Calculations with PBE0@PBE in GPAW 26.7.0 are used to identify which of 11 crystals that contain indium has a band gap of 1.922 eV, within 0.030 eV. The candidates are treated one at a time. The calculations were performed on structures relaxed beforehand with PBE+D3(BJ).

For all candidates, the mean atomic mass is available beforehand. The values are as follows.

```json
[
  {"candidate": "Ga3InSe2S2 (P3m1)", "mean atomic mass (u)": 68.26},
  {"candidate": "AlInSeS (P3m1)", "mean atomic mass (u)": 63.21},
  {"candidate": "In2PI (R3m)", "mean atomic mass (u)": 96.88},
  {"candidate": "GaInSeS (Cm)", "mean atomic mass (u)": 73.89},
  {"candidate": "InTeCl (P6_3mc)", "mean atomic mass (u)": 92.62},
  {"candidate": "In2SeS (P3m1)", "mean atomic mass (u)": 85.17},
  {"candidate": "Ga3In9TeSe6S5 (P31m)", "mean atomic mass (u)": 83.51},
  {"candidate": "GaInS2 (P-3m1)", "mean atomic mass (u)": 62.17},
  {"candidate": "In6Se5S (Cm)", "mean atomic mass (u)": 92.99},
  {"candidate": "In2Sb2Te3S3 (Cm)", "mean atomic mass (u)": 95.21},
  {"candidate": "Ga7InSe7S (P3m1)", "mean atomic mass (u)": 74.23}
]
```

Earlier results for crystals that contain indium show that those with a higher mean atomic mass mostly have a smaller band gap. This guides the choice of candidates.

The first crystal calculated is GaInS2, with the result 2.489 eV. As the value exceeds the target, the next candidate is chosen with a higher mean atomic mass. This is Ga7InSe7S (74.23 u), which yields 2.110 eV. A straight line through the last two results puts the target at a mean atomic mass of about 80.21 u. Of the remaining candidates, Ga3In9TeSe6S5 comes nearest (83.51 u), and it gives 1.948 eV. This identifies the crystal sought, after three runs.